Calculations with PBE in CP2K are used to find the strain along [100] under uniaxial stress at which the transverse strain of ZrTiGe2 (Amm2) equals 0.363 % within 0.070 %. Runs are restricted to -1.5, -0.75, +0.75 and +1.5 %, and the search is confined to these settings.

A first run at -1.5 % yields 0.697 %.
It is known that a crystal that is stretched in one direction usually shrinks across it. Because the current value is too high, the next run used -0.75 % and obtained 0.346 %.
Since the result is within the tolerance, the search ends.
Exactly 0.363 % would fall near -0.786 %, interpolated from the runs.